# A search among crystals of space group I-4m2 for a wanted minimum direct gap

There are 11 crystals of space group I-4m2 to choose from. The aim is a minimum direct gap of 0.9 eV, within 0.1 eV. Candidates are calculated one after the other with PBE in VASP.

The volume per atom of each candidate is known from earlier calculations. The values are listed below.

| candidate | volume per atom (Å³) |
|---|---|
| B5SbAs2P2 | 13.87 |
| Zn4PbS5 | 22.75 |
| RbMg2AsS | 31.09 |
| Al3SbAs2 | 25.66 |
| NbInO4 | 14.54 |
| Cd3Se2S | 28.53 |
| Na2TiPbO4 | 13.64 |
| MgCd2S3 | 25.03 |
| Na5SrCaP3 | 25.99 |
| YScAl2Ga4N8 | 12.61 |
| ZrSiO4 | 11.69 |

Earlier results suggest a rule that holds for crystals of space group I-4m2. Where the volume per atom is larger, the minimum direct gap is mostly smaller. We follow this rule in choosing candidates. The first candidate is Al3SbAs2. Its minimum direct gap comes out as 1.1 eV. The result lies above the target. We therefore turn to a crystal with a larger volume per atom: Cd3Se2S, at 28.53 Å³. Its value is 0.6 eV. The last two results define a straight line. It reaches the target at a volume per atom of about 26.81 Å³. Among those left, Na5SrCaP3 is closest, at 25.99 Å³, and gives 0.8 eV. This meets the target. The value for Na5SrCaP3 is 0.8 eV, close enough to 0.9 eV. The search took three runs.